The question addressed here is which volume per atom gives SiC (rock salt) a pressure of -7 GPa, to within 2 GPa. Runs are carried out with LDA in VASP. Only the settings 8.039, 8.168, 8.49 and 9.104 Å³ are available for these runs.

A first calculation at 8.49 Å³ returns -12 GPa.
It is known that a smaller volume means a higher pressure. With the present value too low, the search therefore moves to 8.168 Å³, which returns -3 GPa.
The target of -7 GPa falls between the results for 8.168 Å³ and 8.49 Å³, two neighbouring settings, and outside the tolerance of both. The search therefore closes with no setting found. The nearest result is -3 GPa, from 8.168 Å³, and a straight-line estimate places the target at about 8.31 Å³.